At which pressure does the mean nearest-neighbour distance of CoPtO2 (R-3m) come to 1.9334 Å, within 0.0006 Å? We answer this with PET-OMat-S calculations in UPET. Only the following settings can be computed: 0, 1.5, 3 and 4.5 GPa.

A run at 0 GPa comes first. It returns 1.9376 Å.

The value so far is too high. We know that pressure usually brings the atoms closer together. The next setting is therefore 3 GPa. It gives 1.9288 Å.

The linear estimate from the last two runs is about 1.4 GPa. We run the nearest setting, 1.5 GPa. The result is 1.9331 Å.

This is within the tolerance. The search ends.